My aim was to find the biaxial strain in the (001) plane for which the density of TaAs (I4_1md) comes to 12.33 g/cm³ with an accuracy of 0.01 g/cm³. I did this with PBEsol in GPAW. Runs were possible only at -1, 0, +0.5 and +1 %, so I had to choose from these values.

The first calculation was at 0 %, and the result was 12.42 g/cm³.

The value so far was too high. Since stretching a crystal usually lowers its density, I moved to +1 %, which gave 12.31 g/cm³.

Between 0 % and +1 % the result passes the target, so I ran +0.5 % next. This gave 12.37 g/cm³.

So the search ended here. The settings +0.5 % and +1 % are next to each other, and their results bracket 12.33 g/cm³ without either being close enough. I report +1 % as the closest, with 12.31 g/cm³. Drawing a straight line between the two results, I estimate that the target would be reached at about +0.83 %.

The table below lists all of my runs in the order I made them.

\begin{tabular}{lr}
\hline
strain (\%) & density (g/cm³) \\
\hline
0 & 12.42 \\
1 & 12.31 \\
0.5 & 12.37 \\
\hline
\end{tabular}